At which biaxial strain in the (001) plane does the volume per atom of SrSi2 (I4_1/amd) reach 23.31 Å³, within 0.04 Å³? Calculations with PBE in VASP answer this. Only the settings -0.75, 0, +0.75 and +1.5 % are available for a run, and the search stays within them.

The first run, at 0 %, gives 22.99 Å³. At this point the value is too low. The next run uses +0.75 %, because stretching a crystal usually gives it more volume, and it gives 23.28 Å³. This meets the target of 23.31 Å³ within the tolerance, after two runs in total.